## Biaxial strain in the (10-10) plane required for a given minimum direct gap of AlAgS2 (P3m1)

The question is which biaxial strain in the (10-10) plane brings the minimum direct gap of AlAgS2 (P3m1) to 2.75 eV, within 0.01 eV. It is answered by B1WC calculations carried out with VASP. Before the calculations, the structures were relaxed using HSE06. Runs are available at -1, -0.5, 0, +0.5 and +1 % and at no intermediate or further settings.

A first run at 0 % results in 2.90 eV.

The result is too high. A second run at −0.5 % is needed to see the direction of the change and gives 2.95 eV.

The straight line through the two most recent results crosses the target at about +1.50 %. At +1 %, the nearest setting available, the result is 2.75 eV.

This is sufficiently close to the target of 2.75 eV, so the search ends after three runs.